This example searches among 12 crystals that contain molybdenum. The goal is a mean nearest-neighbour distance of 2.4459 Å, within 0.0070 Å. Each run calculates one candidate with PBE+D3(BJ) in GPAW. Each candidate comes with a known mean atomic mass, shown in the table.

```
candidate          mean atomic mass (u)
W3MoTe3Se4S (Pm)                  114.9
MoSnSe3S (Cm)                      80.6
W3MoTe5Se3 (Pm)                   126.9
TaMoTe2Se2 (P3m1)                 115.0
Ti2MoSnS8 (P3m1)                   47.2
MoAsF (P-6m2)                      63.3
MoTeSe (P-3m1)                    100.8
Mo4Te3Se2S3 (Pm)                   85.1
W2MoSnS8 (P-6m2)                   69.9
MoSnSe4 (P2_1/m)                   88.4
WMoSe4 (P-3m1)                     99.3
NbMoSe4 (Pmma)                     84.1
```

Earlier results for crystals that contain molybdenum show that those with a higher mean atomic mass mostly have a larger mean nearest-neighbour distance. We use this to choose the next candidate.

We start with Mo4Te3Se2S3. The result is 2.4938 Å.

Too high. We move to a lower mean atomic mass and choose W2MoSnS8 (69.9 u). This gives 2.4491 Å.

This crystal is the one we were looking for.